The question was at which pressure the maximum zone-centre phonon frequency without LO shift of WGe2 (I4/mmm) comes to 275 cm⁻¹, within 1 cm⁻¹. I answered it by calculations with PBEsol in GPAW 26.7.0. Please keep in mind that the runs are restricted to 0, 1.5, 3 and 4.5 GPa.

A first run at 0 GPa gave a value of 273 cm⁻¹. 3 GPa was tried next, because the first run, made at the end of the range of settings, gave a value that was too low and left candidates on one side only. It gave 279 cm⁻¹.

A linear estimate based on the last two runs gives about 1.0 GPa, so I took the nearest available setting, 1.5 GPa. It gave 276 cm⁻¹. As this is within the tolerance, no further runs were needed. The search took three runs in total.